To find the strain along [111] under uniaxial stress at which BP (zinc blende) had a Debye temperature of 1077.03 K, within 0.70 K, a series of PBEsol calculations was run in Quantum ESPRESSO. Only the settings -3, -2, -1 and 0 % were available for the runs.

At 0 %, the first run gave 1067.07 K. At the outermost setting the value was too low. This left the settings on one side only, and of these −2 % was taken next. It gave 1076.59 K. The search was therefore finished, having reached 1077.03 K within the tolerance.